# Reaching a target lattice parameter c in Cd4TeSeS2 (Pm) by varying the share of Cd replaced by Mg

Goal: a lattice parameter c of 14.5481 Å for Cd4TeSeS2 (Pm), within 0.0060 Å, by choosing the share of Cd replaced by Mg. Method: PBEsol, run in VASP. Runs are available only at 0, 12.5, 50, 87.5 and 100 %.

The starting point is 12.5 %. There the value is 14.7625 Å. This value is too high. One run does not show which way to go. So a second run is made at 87.5 %, and it gives 14.5656 Å.

A straight line through the last two runs reaches the target at about 94 %. The nearest available setting is 100 %. It gives 14.5514 Å. The result is close enough to 14.5481 Å. The search is complete after three runs.

The runs above are summarized in the table below. They appear in the order in which they were made.

```
share replaced (%)    c (Å)
12.5                14.7625
87.5                14.5656
100                 14.5514
```